Which of 11 crystals that contain silicon has a mean nearest-neighbour distance of 1.77 Å, within 0.04 Å? The mean nearest-neighbour distance is calculated with PBE+D3 in CP2K 2026.2, one candidate at a time. For guidance, the mean atomic mass of each candidate is given here.

```
candidate	structure	mean atomic mass (u)
GeSiC2	C2/m	31
SrAuSi3	I4mm	74
Si3Pb3N8	R3	58
HgSiO3	R32	55
SiO2	Fddd	20
Si3Ge3N8	R3	30
Si3GeO8	C2	24
SiSn	R-3m	73
Si3SnO8	C2	28
Si2Ge3C	Imm2	48
SiGeSn2	R3m	85
```

Within crystals that contain silicon, earlier results indicate that the mean nearest-neighbour distance is mostly larger where the mean atomic mass is higher. This guides which candidate comes next.

1. The search starts with SiO2, which gives 1.62 Å.
2. The value falls short of the target, which points to a higher mean atomic mass. Si3Ge3N8, with 30 u, gives 1.77 Å.

The search ends here. This crystal meets the target of 1.77 Å.